Screening crystals that contain gallium for a target Young's modulus

Among 11 crystals that contain gallium, we seek one with a Young's modulus of 211.41 GPa (within 7.00 GPa). Candidates are calculated singly, with PET-MAD-S 1.6 in UPET 0.3.1, until one meets this. Earlier calculations give the mean nearest-neighbour distance for every candidate, as set out in the following table.

```json
[
  {"candidate": "AlGa2As2N", "structure": "P3m1", "mean nearest-neighbour distance (Å)": 2.1969},
  {"candidate": "CaScGaN2", "structure": "R3m", "mean nearest-neighbour distance (Å)": 2.1797},
  {"candidate": "GaPb4", "structure": "I4/mmm", "mean nearest-neighbour distance (Å)": 3.3220},
  {"candidate": "Ga2AsCl", "structure": "Pmn2_1", "mean nearest-neighbour distance (Å)": 2.4232},
  {"candidate": "GaP", "structure": "Pa-3", "mean nearest-neighbour distance (Å)": 2.3152},
  {"candidate": "ZnGaAgSe3", "structure": "Cm", "mean nearest-neighbour distance (Å)": 2.4452},
  {"candidate": "GaBP2", "structure": "Cm", "mean nearest-neighbour distance (Å)": 2.0722},
  {"candidate": "VGaPb2O6", "structure": "P4/mmm", "mean nearest-neighbour distance (Å)": 2.0519},
  {"candidate": "Al2Ga2InP5", "structure": "R3m", "mean nearest-neighbour distance (Å)": 2.3790},
  {"candidate": "GaIn6As5N2", "structure": "R3m", "mean nearest-neighbour distance (Å)": 2.3975},
  {"candidate": "GaIn3Sb3As", "structure": "Amm2", "mean nearest-neighbour distance (Å)": 2.6544}
]
```

Within crystals that contain gallium, earlier calculations suggest that a larger mean nearest-neighbour distance usually comes with a lower Young's modulus. That tendency guides which candidate is tried next. For the first candidate, GaP, the Young's modulus comes out at 143.33 GPa. The result is below the target. We therefore move to a smaller mean nearest-neighbour distance and take VGaPb2O6 (2.0519 Å), which gives 237.61 GPa. From the last two results, a straight line suggests a mean nearest-neighbour distance of about 2.1251 Å. The remaining candidate closest to this is GaBP2 (2.0722 Å), giving 207.81 GPa. That matches the target, 211.41 GPa, and the search ends here.